Calculations with MACE-MPA-0+D3(BJ) in MACE are carried out at several settings of strain along [100] under uniaxial stress in order to determine where the volume per atom of ScTaO4 (Cmc2_1) reaches 12.74 Å³, within 0.01 Å³. Calculations are available only at the following settings: -1.2, 0, +1.2 and +2.4 %.

The search begins at 0 %, where the result is 12.77 Å³.

With the value too high, the relation that stretching a crystal usually gives it more volume determines the side on which to continue. The run at −1.2 % returns 12.74 Å³.

The result matches the target within the tolerance, and the workflow stops after two runs.